At which biaxial strain in the (001) plane does the volume per atom of SiGe2SnO8 (Pm) reach 9.778 Å³, within 0.009 Å³? Calculations with PET-OMat-S+D3(BJ) in UPET answer this. Runs are possible only at -1, -0.5, 0, +0.5 and +1 %.

The search starts at 0 %. The result is 9.821 Å³. So far the value is too high. It is known that stretching a crystal usually gives it more volume. This points to −1 % as the next setting. The result is 9.732 Å³. A linear estimate from the last two runs puts the target at about −0.48 %. The closest setting on offer is −0.5 %. It gives 9.777 Å³. This is within the tolerance. The search ends.